Objective: identify which of 9 crystals that contain tin has a band gap of 6.145 eV, within 0.100 eV. The band gap is calculated with DD-PBE0 in VASP 6.6.1, one candidate at a time. The crystal structures were relaxed beforehand with a different method, r2SCAN.

Each candidate's mean atomic mass is available in advance, as listed:

```
candidate           mean atomic mass (u)
Mg2TiSnO6 (R3)                      31.1
SnO2 (I4_1/amd)                     50.2
SnO2 (rutile)                       50.2
Mg2GeSnS6 (R3)                      43.2
SrCaSn2O6 (P4/mmm)                  46.1
Mg2GeSnO6 (R3)                      33.6
MgTiZnSnO6 (R3)                     35.2
TiZn2SnO6 (R3)                      39.3
SnO2 (Pbca)                         50.2
```

For crystals that contain tin, earlier results show that those with a higher mean atomic mass mostly have a smaller band gap. The next candidate is chosen on this basis.

1. The search starts with SrCaSn2O6, which gives 3.861 eV.
2. The result is below the target, so the next candidate has a lower mean atomic mass: Mg2GeSnO6, at 33.6 u. It gives 6.149 eV.

Mg2GeSnO6 gives 6.149 eV, which meets the target. Search complete.